## Finding a crystal with a chosen formation energy among crystals that contain titanium

Which of these 11 crystals that contain titanium has a formation energy of -0.39 eV/atom, to within 0.06 eV/atom? To find out, we calculate the formation energy for one candidate at a time, using PBEsol in VASP. The following table gives one value per candidate: its mean nearest-neighbour distance, as found in earlier calculations.

| candidate | structure | mean nearest-neighbour distance (Å) |
|---|---|---|
| Ti2TaNbSi8 | Pm | 2.4969 |
| TiNiPt | Imm2 | 2.6122 |
| TiIr4RuW2 | Pmm2 | 2.6895 |
| Zr2Ti2VN5 | R3m | 2.1459 |
| Zr2HfTiN4 | Cccm | 2.2011 |
| TiSi | rock salt | 2.5186 |
| HfTi | R-3m | 2.9882 |
| TiNb3Al2Ru6 | P-3m1 | 2.6473 |
| Hf2TiNbSi4 | Pm | 2.5208 |
| Ti3PdSi2Ge2 | Pm | 2.5446 |
| ZrHf2TiO8 | P-42m | 1.9888 |

When we choose among the candidates, a pattern from earlier results helps. In crystals that contain titanium, those with a larger mean nearest-neighbour distance mostly also have a higher formation energy.

1. The first candidate is Ti2TaNbSi8. Its formation energy comes out as -0.55 eV/atom.
2. Too low. So the next pick has a larger mean nearest-neighbour distance. Ti3PdSi2Ge2, with 2.5446 Å, gives -0.44 eV/atom.

This lies close enough to -0.39 eV/atom, so the search ends with this crystal after two runs.